**Finding a crystal with a specified band gap among crystals that contain arsenic**

Among 13 crystals that contain arsenic, we seek one with a band gap of 0.42 eV within 0.05 eV. The calculations use WC as implemented in ABINIT 10.8.3, one candidate at a time. Structural relaxation preceded these calculations and used PBEsol.

The table below lists the known mean atomic mass of each candidate.

```
candidate    structure  mean atomic mass (u)
AlGa3As2P2          Pm                    56
Mg3SbAs           P2/m                    54
Al4AsP3           P3m1                    34
NiAs         NiAs type                    67
Al3Sb2As          P3m1                    67
Al2SbAs            R3m                    63
AlGa3As2P2          Cm                    56
In4SbAs2P           Cm                    95
AlGa3Sb2As2         Cm                    79
MgSiAs2          I-42d                    51
AlGa3Sb2As2         Pm                    79
BaLiAs           P-6m2                    73
Al2AsP           F-43m                    40
```

Among crystals that contain arsenic, those with a higher mean atomic mass mostly have a smaller band gap, according to earlier results. The search uses this trend. Al3Sb2As is calculated first. The result is 0.36 eV. The value lies below the target, so we move to a lower mean atomic mass. Al2SbAs has 63 u and gives 0.39 eV. This lies within the tolerance, so this crystal is the one looked for.